We vary the biaxial strain in the (001) plane for Mg5CdO6 (C2/m). The goal is a mean nearest-neighbour distance of 2.125 Å, within 0.001 Å. The calculations use PET-MAD-S 1.6 in UPET. The calculations can be done only at -0.75, 0, +0.75 and +1.5 %.

The first run is at +0.75 %. It gives 2.115 Å.

Our value is too low. It is known that stretching a crystal usually moves its atoms apart. This points to +1.5 % as the next setting. With +1.5 %, the value is 2.125 Å.

This value is close enough to the target. No further runs are needed.